For WTeSe (single layer), I'm looking for the biaxial strain in its plane that gives a mean nearest-neighbour distance of 2.6116 Å ± 0.0020 Å, using Stillinger-Weber in LAMMPS 22 Jul 2025. The settings we could run are 0, +1, +2 and +3 %. Nothing in between was computed.

Starting at 0 % gives 2.5965 Å. Stretching a crystal usually moves its atoms apart. Given that the value is too low, +2 % is the sensible next setting, and it gives 2.6259 Å. The last two runs, joined by a straight line, hit the target at roughly +1.0 %. +1 % is the nearest setting I can use, and it gives 2.6113 Å. That is within the tolerance, so the search stops here.